We looked for the biaxial strain in the (001) plane at which the mean nearest-neighbour distance of LaAlO3 (Imma) comes to 2.012 Å, allowing a tolerance of 0.001 Å. Each run used PBEsol in Quantum ESPRESSO. Bear in mind that we can only look at -3, -2, -1 and 0 %, since those are the settings for which runs can be done here.

The first run, at -2 %, gives 1.997 Å.
The value so far is too low. Since stretching a crystal usually moves its atoms apart, the next setting to try is 0 %, which gives 2.012 Å.
The run at 0 % gives 2.012 Å, which lies within tolerance of the target, so the search stops after two runs.